## The transverse speed of sound of crystals that contain silicon: a targeted search

This protocol describes a search through 10 crystals that contain silicon for a transverse speed of sound of 4.44 km/s, within 0.08 km/s. The candidates are calculated one by one with UPET at the PET-OMAD-S level. The table below lists the mean atomic mass of each candidate, which is already known.

```
candidate         mean atomic mass (u)
TaSi3Ge3C (P3m1)                    62
CaGaSiH (P3m1)                      35
Si9Pb (Imm2)                        46
PdWSi (Cm)                         106
Mg2SiGeSe6 (R3)                     62
Si14GePb (P-42m)                    42
HfWSiC (Pmmm)                      101
Nb5Pt3Si8 (Pm)                      80
TiSiC2 (R3m)                        25
BSi2As (I-42d)                      35
```

Earlier results for crystals that contain silicon show that those with a higher mean atomic mass mostly have a lower transverse speed of sound. This guides the choice of the next candidate. We begin with Mg2SiGeSe6. Result: 2.44 km/s. Too low. The next candidate should have a lower mean atomic mass, so we take TiSiC2, whose mean atomic mass is 25 u. Result: 4.42 km/s. Hence this crystal is the one we set out to find, and the search ends.